### Tuning the band gap of Al5As2P3 (R3m) by strain along [0001] under uniaxial stress

The aim was to find the strain along [0001] under uniaxial stress at which the band gap of Al5As2P3 (R3m) came to 1.232 eV, within 0.005 eV. The runs used PBE in VASP 6.6.1. Only a fixed set of settings was available for the simulations: -1, 0, +1 and +2 %.

A first calculation at 0 % yielded 1.302 eV.

Too high, and with only one point the direction was unknown. A second run at -1 % gave 1.326 eV.

Moving away from the target prompted a turn to +1 %, giving 1.271 eV.

A straight line through the last two runs reached the target at about +2.4 %. The nearest available setting was +2 %, which gave 1.232 eV.

This matched 1.232 eV closely enough, and the search was complete.